Here we search for the share of Si replaced by Ge that brings the density of SiC (zinc blende) to 3.16 g/cm³, to within 0.10 g/cm³. Each trial is a calculation with PBE in GPAW. Only 0, 25, 50, 75 and 100 % are available as settings for the runs, and any answer must be chosen from among them.

To get started, we calculate at 25 % and obtain 3.88 g/cm³. The value is above the target. Since one run does not show the direction, we try 75 % next and get 5.16 g/cm³.

The last step went the wrong way, so the next run is at 0 %, on the other side. It gives 3.16 g/cm³. This is close enough to 3.16 g/cm³ to count as a match, so no further runs are needed. In total we made three runs.